**Finding the biaxial strain in the (001) plane that gives Si7Ge3 (Imm2) a target minimum direct gap**

This page tracks a search for the biaxial strain in the (001) plane that brings the minimum direct gap of Si7Ge3 (Imm2) to 0.39 eV within 0.01 eV, with each run done in SIESTA at the PBEsol level. Only the settings -1.6, -0.8, 0, +0.8 and +1.6 % are available for runs, so the search is limited to these.

At −1.6 %, the first calculation yields 0.42 eV. The first run used the setting at the very end of the range, and its result came out too high. That leaves only the settings on one side of it, so the next run used 0 %, which gave 0.36 eV. Drawing a straight line through the last two results puts the target near −0.80 %, so we run at −0.8 %, the closest setting available, and get 0.39 eV. With that, the result sits within the tolerance of the target, and the search closes after three runs.